Target: an ionisation energy of 7.160 eV, within 0.080 eV, among 11 films that contain oxygen. Each candidate is calculated in turn with RPBE in VASP. Relaxation of the crystal structures had been carried out with PBE beforehand.

Below are the candidates with their band gap, obtained in earlier calculations.

| candidate | crystal structure | film | band gap (eV) |
|---|---|---|---|
| AlInCdO4(11-20) | R3m | 8.4 Å | 1.2 |
| ZnO(110) | zinc blende | 8.2 Å | 1.3 |
| SiGeO4(001) | P2/c | 4.7 Å | 3.6 |
| CuBiSeO(100) | P4/nmm | 4.0 Å | 0.5 |
| Al2O3(100) | C2/m | 5.8 Å | 4.2 |
| SnO2(100) | P4_2/nmc | 10.8 Å | 0.4 |
| HfO2(100) | P4_2/nmc | 3.6 Å | 3.9 |
| HfTiO4(001) | P2/c | 10.3 Å | 2.2 |
| AlInO3(11-20) | R3c | 10.4 Å | 1.8 |
| BiAsO4(001) | I4_1/a | 5.9 Å | 2.6 |
| TiSiO4(110) | I4_1md | 8.8 Å | 2.3 |

As earlier results for films that contain oxygen show, a larger band gap usually means a higher ionisation energy. Candidates are chosen with this in mind. The first candidate is SnO2(100), and its ionisation energy comes out as 6.514 eV. Next, AlInCdO4(11-20), picked for its larger band gap of 1.2 eV because the last value was too low. It returns 5.662 eV. AlInCdO4(11-20) goes against the rule of thumb, showing that band gap does not fully determine the result. Further candidates follow. With the result too low, the search moves to SiGeO4(001), whose band gap is 3.6 eV, a larger value. It yields 7.732 eV. A straight line through the last two results puts the target at a band gap of about 2.9 eV. Of the remaining candidates, BiAsO4(001) comes nearest (2.6 eV), and it gives 7.165 eV. Since this crystal fits, the search stops after four runs.